The task is to determine the biaxial strain in the (001) plane at which the minimum direct gap of SiGeO4 (Cc) reaches 4.793 eV, within 0.004 eV. This is addressed by calculations with r2SCAN in VASP 6.6.1. Structural relaxation was carried out in advance with PBE, not with the method used for the values reported here. Calculations are available only at the following settings: -1.6, -0.8, 0, +0.8 and +1.6 %.

At +0.8 %, the initial run gives 4.749 eV. The value is too low, and one run alone does not indicate the direction of change. A second run at -0.8 % gives 4.795 eV. This meets the tolerance, and the search is complete after two runs.